Which of the crystals of three elements has the wanted Young's modulus

Question: which of 10 crystals of three elements has a Young's modulus of 82.10 GPa, within 6.00 GPa? The Young's modulus is calculated with SevenNet-l3i5 in SevenNet, one candidate at a time.

Table: volume per atom for each candidate, from earlier calculations.

```
candidate  structure  volume per atom (Å³)
Zn2SeS          P3m1                 21.98
Ti4C3N         Pm-3m                 10.10
Al3NiPt         P3m1                 15.03
PdPtSi         P-62m                 14.75
ZnCuSe2       Pmc2_1                 22.13
ScAlN2          P3m1                 12.58
Eu3Te2S        P-3m1                 32.19
ZrGeO4            Pc                 11.01
Rh3Ge2Se2       R-3m                 17.00
K2Na3F5         R-3m                 15.54
```

The choice uses a trend from earlier results for crystals of three elements: where the volume per atom is larger, the Young's modulus is mostly lower. Eu3Te2S is calculated first and gives 51.25 GPa. The result is below the target. A smaller volume per atom is needed, so ZnCuSe2 (22.13 Å³) comes next and gives 37.79 GPa. Here the rule of thumb fails: ZnCuSe2 moved the result away from the target. Volume per atom is not the whole story. The search goes on. To raise the result, the next crystal has a smaller volume per atom: Zn2SeS, 21.98 Å³, giving 65.20 GPa. Too low, so next a crystal with a smaller volume per atom: Rh3Ge2Se2, at 17.00 Å³. It gives 79.53 GPa. With this result the target 82.10 GPa is met, and this crystal is the answer.